To locate the biaxial strain in the (001) plane giving a Fermi velocity of 8.19 ×10⁵ m/s (within 0.01 ×10⁵ m/s) for ZrNbN2 (P4/mmm), a series of PBE calculations was run in VASP. The grid of settings comprised -0.5, 0, +0.5 and +1 % only.

At -0.5 %, the initial calculation yielded 8.24 ×10⁵ m/s.
A value that was too high came from the first run, which used an extreme setting. The remaining settings all lay on one side, so 0 % was taken next, with a result of 8.19 ×10⁵ m/s.
With this result inside the tolerance, the search ended.